## Target lattice parameter c for Al4CuRh (Cmmm): search over pressure

At which pressure does the lattice parameter c of Al4CuRh (Cmmm) come to 4.1159 Å, within 0.0090 Å? Calculations with PBEsol in Quantum ESPRESSO 7.5 are used to answer this. Calculations are available only at the following settings: 0, 5, 10 and 15 GPa.

At 15 GPa, the first run yields 4.0617 Å. It is known that pressure usually shortens the lattice parameters. As the value was too low, the search moved to 5 GPa, and the result was 4.1688 Å. Linear estimation from the last two runs places the target near 9.9 GPa. The closest available setting, 10 GPa, gives 4.1127 Å. This meets the target within the tolerance. In total, three runs were needed.

The following table summarizes every run described in the text, in the sequence in which it was performed.

```
pressure (GPa)   c (Å)
15              4.0617
5               4.1688
10              4.1127
```